Here we search for the strain along [100] under uniaxial stress that gives AlGa4InN6 (Cm) a band gap of 2.990 eV, to within 0.009 eV. The calculations are done with HSE06@PBE, using GPAW 26.7.0. Before these calculations, the crystal structures had been relaxed with LDA. Only the following settings are open to us for calculations: -1, 0, +1 and +2 %. Any answer must come from one of these.

The first run, at 0 %, gives 2.936 eV. The result is lower than we want, but one run cannot tell us the direction to take. We therefore make a second run at +1 %, which gives 2.870 eV. A straight line through the last two runs reaches the target at about −0.8 %. The nearest setting available is −1 %, and it gives 2.992 eV. This is within the tolerance, so we stop. In total the search needed three runs.

The following table gathers the runs we have just walked through, from first to last.

```
strain (%)  band gap (eV)
0                   2.936
1                   2.870
−1                  2.992
```